Protocol: finding a chosen density of states near the Fermi level within a set of crystals of space group P6_3/mmc that contain zinc

The task is to find, among 9 crystals of space group P6_3/mmc that contain zinc, one with a density of states near the Fermi level of 0.42 states/eV per atom ± 0.02 states/eV per atom. Candidates are calculated one after another with PBE in GPAW. For every candidate, the mean atomic mass is known in advance:

```
candidate  mean atomic mass (u)
ScZn3                     60.27
ZrZn3                     71.84
TiZnSn                    77.32
Zn3Cu                     64.92
ZnPd3                     96.16
LiZn3                     50.77
NaZnSn                    69.03
MnZn3                     62.77
ScZnAu                   102.44
```

For crystals of space group P6_3/mmc that contain zinc, earlier results suggest that the mean atomic mass and the density of states near the Fermi level mostly rise together. Candidates with a higher mean atomic mass are therefore expected to have a higher density of states near the Fermi level. Candidate 1 is Zn3Cu, giving 0.22 states/eV per atom. Since the value is too low, the next crystal should have a higher mean atomic mass. The choice is TiZnSn, at 77.32 u, and it yields 0.79 states/eV per atom. The straight line through the two latest results reaches the target at a mean atomic mass near 69.27 u, so NaZnSn, at 69.03 u the nearest remaining choice, is calculated next. It gives 0.32 states/eV per atom. A linear estimate from the last two results places the target near a mean atomic mass of 70.79 u. The closest remaining candidate is ZrZn3, with 71.84 u, which yields 0.44 states/eV per atom. The result matches the target of 0.42 states/eV per atom within the tolerance, and this crystal is the one sought. The search ends after four runs.